Searching crystals of space group Amm2 for a chosen mean nearest-neighbour distance

The task: find, among 9 crystals of space group Amm2, a crystal whose mean nearest-neighbour distance is 2.3617 Å, within 0.0200 Å. Each candidate gets its own SevenNet-0 calculation in SevenNet.

We already know the mean atomic mass of every candidate, as the table shows.

```
candidate,mean atomic mass (u)
Sr2ZrPbO6,57
TiZnBi2O6,63
BaSrZn2O4,52
Ca2Ti2SO5,29
Hf3NbO8,63
Co2Pd4Si3,70
YNbPt2,143
Ba3PbO4,85
Mg2SeSO8,24
```

Among crystals of space group Amm2, a higher mean atomic mass mostly goes with a larger mean nearest-neighbour distance, according to earlier results. This guides our next pick.

For Ba3PbO4, our first candidate, the mean nearest-neighbour distance is 2.5540 Å. Since the value lies above the target, we move to a lower mean atomic mass and take TiZnBi2O6, at 63 u. It yields 1.9429 Å. We fit a straight line to the last two results and read off a mean atomic mass of about 78 u. Next is Co2Pd4Si3, whose mean atomic mass of 70 u is closest. It gives 2.3578 Å. The result lies within the tolerance of the target, which makes this the crystal we seek.